## Target net spin moment per atom in crystals that contain iron

The task is to find, among 11 crystals that contain iron, one with a net spin moment per atom of 0.63 μB, within 0.04 μB. Candidates are calculated one by one with LDA in SIESTA 5.4.2. Before these calculations, the structures had been relaxed with r2SCAN.

The density of states near the Fermi level of every candidate has been calculated before. These values appear in the table.

```
candidate           DOS within 0.2 eV of the Fermi level (states/eV per atom)
FeHO2 (Pmn2_1)                                                          1.064
Ba2NbFeO6 (P4/mmm)                                                      0.262
TiAlFe2 (Heusler)                                                       0.910
Ba2FeF6 (I4/mmm)                                                        0.597
TaFePb2O6 (P4/mmm)                                                      0.312
FeCo4Ni4 (I4/mmm)                                                       1.075
FeRuBi2O6 (C2/m)                                                        0.711
MnFe3 (Cu3Au type)                                                      1.731
HfFe2PbO6 (R32)                                                         0.625
Ca2TaFeO6 (P4/mmm)                                                      0.279
Mg2FeBr6 (Fm-3m)                                                        0.818
```

Among crystals that contain iron, those with a higher density of states near the Fermi level mostly have a larger net spin moment per atom. We use this trend to choose the next candidate. TiAlFe2 is calculated first and gives 0.23 μB. The result is below the target, so we pick a crystal with a higher density of states near the Fermi level. This is FeCo4Ni4, with 1.075 states/eV per atom. It yields 1.27 μB. By a linear estimate, the target corresponds to a density of states near the Fermi level of about 0.973 states/eV per atom. Among those left, FeHO2 (1.064 states/eV per atom) is closest. The calculation gives 0.79 μB. The search ends without a match. The results so far and the search rule place the wanted density of states near the Fermi level between 0.910 states/eV per atom and 1.064 states/eV per atom. None of the untried candidates falls in that range. The closest result was 0.79 μB, for FeHO2.